This entry records the search for the shear strain between [100] and [001] at which the mean nearest-neighbour distance of WMo (Cmmm) reaches 2.7012 Å, within 0.0030 Å. Each run is an EAM calculation performed in LAMMPS. Calculations are available only at the following settings: 0, +1.5, +3 and +4.5 %.

The initial setting is 0 %, and the corresponding result is 2.7391 Å. At the extreme setting used first, the value was too high. This leaves only the settings on one side to be tried. The run at +1.5 % gives 2.7226 Å.

A linear estimate based on the last two results places the target near +3.4 %. The closest setting that can be used is +3 %, and it yields 2.7032 Å. The target is thus met at +3 %, with a value of 2.7032 Å. The search took three runs.